For 12 single layers that contain iodine, the effective hole mass is computed one by one with PBEsol using GPAW 26.7.0, until a value of 0.350 mₑ within 0.060 mₑ is found.

For each candidate, the minimum direct gap from earlier calculations is given in the table below.

```json
[
  {"candidate": "PbI2", "minimum direct gap (eV)": 2.800},
  {"candidate": "ScTeI", "minimum direct gap (eV)": 1.702},
  {"candidate": "In2SbI", "minimum direct gap (eV)": 1.082},
  {"candidate": "ZrHfP2I2", "minimum direct gap (eV)": 1.963},
  {"candidate": "SnIBr", "minimum direct gap (eV)": 2.576},
  {"candidate": "InI3", "minimum direct gap (eV)": 1.973},
  {"candidate": "Mg2IBr3", "minimum direct gap (eV)": 3.422},
  {"candidate": "YTeI", "minimum direct gap (eV)": 2.317},
  {"candidate": "Pb3ICl5", "minimum direct gap (eV)": 2.798},
  {"candidate": "PbIBr", "minimum direct gap (eV)": 2.968},
  {"candidate": "Sn3ICl5", "minimum direct gap (eV)": 2.200},
  {"candidate": "SrIBr", "minimum direct gap (eV)": 4.489}
]
```

Earlier results for single layers that contain iodine show that a larger minimum direct gap mostly goes with a larger effective hole mass. This is used to guide the choice of candidates.

1. The first candidate is PbIBr, and its effective hole mass comes out as 1.396 mₑ.
2. Too high a value calls for a smaller minimum direct gap, and ScTeI, with 1.702 eV, is calculated next, yielding 0.372 mₑ.

The crystal looked for is thus identified, its result matching the target of 0.350 mₑ.